We seek the biaxial strain in the (001) plane at which the maximum zone-centre phonon frequency without LO shift of AlAs (zinc blende) comes to 356 cm⁻¹, within 1 cm⁻¹. Each run is a calculation with PBEsol in VASP 6.6.1. Runs are possible at -1.5, -0.75, 0, +0.75 and +1.5 % and at no other setting.

Starting at -1.5 %, we obtain 362 cm⁻¹. With the first run at the edge of the range and its value too high, one side of the range is closed. The next run is at 0 %. Its value is 353 cm⁻¹.

By a linear estimate, the target lies at about -0.50 %. The closest setting we can use is -0.75 %, which gives 358 cm⁻¹. The search therefore finds no suitable setting. The target of 356 cm⁻¹ lies between the results of the adjacent settings -0.75 % and 0 %. Both lie outside the tolerance. The closer one is -0.75 %, which yields 358 cm⁻¹. Interpolating linearly between the two gives about -0.45 %.